## How the strain along [1-100] under uniaxial stress controls the minimum direct gap of CaSb2O6 (P-31m)

For CaSb2O6 (P-31m), where does the minimum direct gap hit 3.03 eV, to within 0.01 eV, as we vary the strain along [1-100] under uniaxial stress? We find out with PBEsol in VASP 6.6.1. What we have to work with is a fixed set of settings, namely 0, +0.75, +1.5 and +2.25 %.

We start at +2.25 %, which gives 2.97 eV. An extreme setting was tried first, and its value is too low. The search therefore moves to the remaining side, starting with +0.75 %, which yields 3.09 eV. A straight line through the last two runs reaches the target at about +1.50 %. The nearest setting we can use is +1.5 %, and it gives 3.03 eV. So we have hit the target of 3.03 eV within the tolerance, and it took three runs in total.